**Finding the strain along [100] under uniaxial stress that gives La2MgZrO6 (P2_1/c) its target volume per atom**

Task for La2MgZrO6 (P2_1/c): tune the strain along [100] under uniaxial stress until the volume per atom hits 13.67 Å³, within 0.01 Å³. All runs use MACE-MPA-0 in MACE. We can run the calculations only at -0.75, 0, +0.75 and +1.5 %.

We begin with -0.75 %, which yields 13.60 Å³. The current value is too low. Because stretching a crystal usually gives it more volume, the search continues with 0 % and gets 13.63 Å³. The linear estimate from the last two runs points to +1.00 %. We run at +0.75 %, the closest setting we have, and get 13.67 Å³. That is within the tolerance. The search takes three runs in total.